The workflow varies the biaxial strain in the (10-10) plane for ZnGeO3 (R-3). It stops when the calculated mean nearest-neighbour distance is within 0.0003 Å of 1.9042 Å. All runs use PET-OMAD-S in UPET 0.3.1. The available settings are limited to -1, -0.5, 0, +0.5 and +1 %.

The starting setting is -1 %. The calculated value there is 1.8935 Å. The value so far is too low. Since stretching a crystal usually moves its atoms apart, the next setting is taken from the side this points to. That setting is 0 %. It gives 1.9023 Å. The change moved the value toward the target without reaching it. The next run continues in the same direction, at +0.5 %. It gives 1.9035 Å. The last two results define a straight line. This line meets the target at about +0.79 %. The next run uses the nearest setting, +1 %, and gives 1.9043 Å. This value lies within the tolerance. The search is complete after four runs.